We vary the thickness of a film with (110) faces for CuAu (P4/mmm). The goal is a mean nearest-neighbour distance of 2.6242 Å, within 0.0030 Å. The calculations use PET-MAD-S 1.6 in UPET. The runs are limited to 4, 8, 12 and 16 Å.

At 8 Å, the first run gives 2.6604 Å.

This value is too high. One run does not show which way to go. So we make a second run at 4 Å. It gives 2.6235 Å.

The value lies within the tolerance. We stop after two runs.